At which strain along [001] under uniaxial stress does GeSnO4 (Cmmm) have a minimum direct gap of 0.432 eV, within 0.010 eV? To find out, we run WC calculations in FLEUR at several settings. Before these calculations, the structures were relaxed with PBE, which is not the method used for the values themselves. Here the available settings are 0, +1, +2 and +3 %, and results exist for no others.

At 0 %, the first run gives a value of 0.571 eV. We started at one end of the available settings, and the value there is too high. Only the settings on the opposite side can help, so the next run uses +2 % and yields 0.426 eV. Since this lies within the tolerance of the target value, we stop here, having made two runs in total. An interpolation between the runs puts exactly 0.432 eV at roughly +1.92 %.